The question addressed is which share of As replaced by P brings the density of InAs (zinc blende) to 5.13 g/cm³, within 0.04 g/cm³. Answers are obtained from PBE calculations carried out in the unnamed code. Calculations are available only at the following settings: 0, 25, 50, 75 and 100 %.

The first run, at 0 %, gives 5.32 g/cm³.

The first run lay at the limit of the available settings, and its value is too high. Of the settings left, 50 % is taken next. The result is 4.97 g/cm³.

A straight line through the last two results reaches the target at about 27 %. The nearest available setting, 25 %, gives 5.15 g/cm³.

The run at 25 % gives 5.15 g/cm³, which lies within the tolerance. The search thus ends after three runs.